**Zn5Ni4Ag (P4/mmm): finding the strain along [110] under uniaxial stress that gives a chosen transverse strain**

Which strain along [110] under uniaxial stress brings the transverse strain of Zn5Ni4Ag (P4/mmm) to -0.61 %, within 0.06 %? Calculations with PBE, carried out in GPAW, settle this. The available runs are limited to -1.5, -0.75, +0.75 and +1.5 %.

The search starts at -1.5 %, where the value is 0.59 %.
The current value is too high. Since a crystal that is stretched in one direction usually shrinks across it, the setting should move accordingly. The next run uses -0.75 %. Its value is 0.30 %.
The last two runs define a straight line. It meets the target at roughly +1.60 %, so the next run is at +1.5 %. The value is -0.59 %.
This value is close enough to the target of -0.61 %. No further run is needed.

The table below lists all runs described above in the order in which they were made.

| strain (%) | transverse strain (%) |
|---|---|
| -1.5 | 0.59 |
| -0.75 | 0.30 |
| 1.5 | -0.59 |